I want to find the share of Mo replaced by Nb at which the lattice parameter a of Mo2SeS3 (single layer) reaches 3.3556 Å, within 0.0080 Å, using PBE calculations in CP2K 2026.2. I can only run the calculations at 0, 25, 50, 75 and 100 %.

I started at 0 % and got 3.2324 Å.
My starting point was already at the end of the range, and the result there was too low. That leaves only one direction to go, so the next run was 50 %, which gave 3.3230 Å.
By a straight line through the last two results, the target lies at about 68 %. I ran the nearest setting, 75 %, and got 3.3545 Å.
That matches 3.3556 Å within tolerance. Done.